This search looks for a surface energy of 0.33 J/m², within 0.06 J/m², among 8 films with (001) faces. Each candidate is calculated in turn, using PBEsol in GPAW 26.7.0.

Below is the mean nearest-neighbour distance for each candidate. These values come from earlier calculations.

```
candidate	crystal structure	film	mean nearest-neighbour distance (Å)
Pd(001)	fcc	9.7 Å	2.724
CaS(001)	rock salt	8.5 Å	2.789
VO2(001)	rutile	5.6 Å	1.776
Zn2C(001)	P4_2/mnm	4.9 Å	1.919
MgO(001)	rock salt	8.4 Å	2.101
Co2SiGe(001)	P2_1	13.5 Å	2.296
TeSe(001)	P4/mmm	9.4 Å	2.792
WGe2(001)	I4/mmm	8.2 Å	2.667
```

Among films with (001) faces, a larger mean nearest-neighbour distance mostly goes with a lower surface energy. Earlier results show this, and the search uses it. The search begins with TeSe(001), which gives 0.20 J/m². The result is below the target. Next is Pd(001), whose mean nearest-neighbour distance is smaller, at 2.724 Å. It gives 1.89 J/m². A straight line through the last two results puts the target at a mean nearest-neighbour distance of about 2.787 Å. Among those left, CaS(001) comes nearest (2.789 Å). It gives 0.49 J/m². The search ends without a match. Based on the results so far and the search rule, the wanted crystal should have a mean nearest-neighbour distance between 2.789 Å and 2.792 Å. No untried candidate has a mean nearest-neighbour distance in that range. The closest result was for TeSe(001), with 0.20 J/m².